**The lattice parameter b of Al3Co2Ag (Cm) as the pressure is varied**

This section finds the pressure that gives Al3Co2Ag (Cm) a lattice parameter b of 2.858 Å, within 0.001 Å. All runs used SevenNet-0 as implemented in SevenNet. Only 0, 1.5, 3 and 4.5 GPa are available as settings for the runs.

Starting at 0 GPa, we obtain 2.866 Å.

The current result is too high. Because pressure usually shortens the lattice parameters, the search moved to 1.5 GPa, which gave 2.858 Å.

The search stops here, since the result matches 2.858 Å within the tolerance.